The aim was to find the pressure at which the mean nearest-neighbour distance of AlIn5P6 (P-4m2) reached 2.50 Å, within 0.01 Å. Each run was a GFN1-xTB calculation in tblite. Runs were possible only at 0, 1.5, 3 and 6 GPa.

At 0 GPa, the first result was 2.53 Å.

The value so far was too high. Since pressure usually brings the atoms closer together, the next run used 1.5 GPa, which gave 2.52 Å.

This moved toward the target without reaching it, so the search continued in the same direction to 3 GPa, which gave 2.50 Å.

Since this lay within the tolerance, the search was complete.